Which of 11 crystals of space group P1 that contain sulfur has a formation energy of -1.22 eV/atom, within 0.02 eV/atom? The formation energy is calculated with r2SCAN in VASP 6.6.1, one candidate at a time. The mean atomic mass of every candidate is already known and is listed below.

| candidate | mean atomic mass (u) |
|---|---|
| Al3GaTe2Se2S2 | 63 |
| TaNbS5 | 62 |
| Cu2HgGeS4 | 66 |
| Cd4TeSe2S | 96 |
| Zn3Cd2HgS6 | 68 |
| Zn4Hg5Te6S3 | 118 |
| ZnCd4HgSe5S | 95 |
| In2CdSeS3 | 74 |
| Pt8SeS7 | 117 |
| CuInS2 | 61 |
| Li4Mg2Sn2SeS7 | 39 |

For crystals of space group P1 that contain sulfur, earlier results link a higher mean atomic mass to a higher formation energy in most cases. Candidates are chosen with this in mind.

1. The search starts with Al3GaTe2Se2S2, which gives -0.88 eV/atom.
2. Since the value is above the target, the search moves to a lower mean atomic mass. Li4Mg2Sn2SeS7, at 39 u, yields -1.22 eV/atom.

The search ends with this crystal.